Matching a required band gap within a set of crystals of space group R-3m

Calculations with PBEsol0 in VASP were run on one candidate at a time to find which of 14 crystals of space group R-3m had a band gap of 1.19 eV, within 0.20 eV. Structural relaxation had been done earlier with PBEsol, and those structures were used as input.

For each candidate, the mean atomic mass was known beforehand:

\begin{tabular}{lr}
\hline
candidate & mean atomic mass (u) \\
\hline
CuRhO2 & 49.6 \\
RbYO2 & 51.6 \\
LiCoSe2 & 56.0 \\
Pb2SeS & 131.4 \\
Hf3Sn3N8 & 71.7 \\
RbLaO2 & 64.1 \\
LiCoO2 & 24.5 \\
ScInN2 & 46.9 \\
Pb2TeS & 143.5 \\
Na5BrCl4 & 33.7 \\
Zr3Sn3N8 & 53.0 \\
K5CuSb2 & 62.8 \\
RbScO2 & 40.6 \\
RbLuO2 & 73.1 \\
\hline
\end{tabular}

In earlier results for crystals of space group R-3m, a smaller band gap was mostly found where the mean atomic mass was higher. This trend guided the search.

1. Starting with ScInN2, the result was 3.81 eV.
2. Since the last result exceeded the target, RbLuO2 was tried next, as its mean atomic mass of 73.1 u was higher. It gave 5.68 eV.
3. With RbLuO2, the value went the wrong way despite the rule of thumb, so mean atomic mass was not the only factor. The search was continued. Being too high, the value called for a crystal with a higher mean atomic mass. Pb2TeS, at 143.5 u, was chosen and gave 1.38 eV.

This crystal met the tolerance, and the search ended with it. In total, three runs were made.